Share of In replaced by B and the lattice parameter a of InAlN2 (Cm)

This section asks one question. What share of In replaced by B gives InAlN2 (Cm) a lattice parameter a of 5.518 Å, within 0.040 Å? Runs with PET-OMat-S in UPET 0.3.1 settle it. We can compute results at 0, 33.3, 66.7 and 100 %, and at no other setting.

A first run at 100 % gives 4.973 Å. The search started from an extreme setting. That run gave a value that was too low. All remaining settings therefore lie on one side. The next choice was 33.3 %, which gave 5.517 Å. The value falls within the tolerance. The search took two runs in all.